AuBr (single layer): minimum direct gap controlled by biaxial strain in its plane

To locate the biaxial strain in its plane that brings the minimum direct gap of AuBr (single layer) to 2.467 eV (tolerance 0.008 eV), we carried out a series of r2SCAN calculations with VASP. Calculations are available only at the following settings: -1, 0, +1 and +2 %.

The search started at 0 % with a result of 2.413 eV. This is too low, and since the direction of change is not yet known, a second run was made at -1 %. It gives 2.359 eV. A linear estimate from the last two results places the target near +1.0 %. At the closest available setting, +1 %, we obtain 2.468 eV. This lies within the tolerance of the target value, and the search therefore stops here.